**The effective hole mass of crystals of space group R3m and a search for a target value**

Here we search 9 crystals of space group R3m for an effective hole mass of 0.82 mₑ. The tolerance is 0.03 mₑ. We calculate one candidate after the other with mBJ in VASP 6.6.1. Before these calculations, the structures had been relaxed with r2SCAN.

Here is the minimum direct gap of each candidate, as found in earlier calculations.

| candidate | minimum direct gap (eV) |
|---|---|
| Mg2ZnCd2Te5 | 2.1 |
| AlGaIn3N5 | 1.2 |
| Zn4CdS5 | 3.1 |
| Al3B2P5 | 2.1 |
| ZrSiC2 | 1.6 |
| InAlSb2 | 1.0 |
| Na3SbSeS3 | 2.6 |
| Zn5Se2S3 | 3.0 |
| InCdSbS | 0.6 |

Among crystals of space group R3m, a larger minimum direct gap mostly goes with a larger effective hole mass, according to earlier results. That helps us pick the next candidate.

Our first calculation is for ZrSiC2. It gives 0.78 mₑ.

Too low. The next candidate should have a larger minimum direct gap. We choose Mg2ZnCd2Te5, whose minimum direct gap is 2.1 eV, and get 0.42 mₑ.

The rule of thumb fails for Mg2ZnCd2Te5. Its result is further from the target. Other things matter besides the minimum direct gap. We go on. We are below the target. So we look for a larger minimum direct gap. Zn4CdS5, at 3.1 eV, gives 0.81 mₑ.

This is the crystal we were looking for.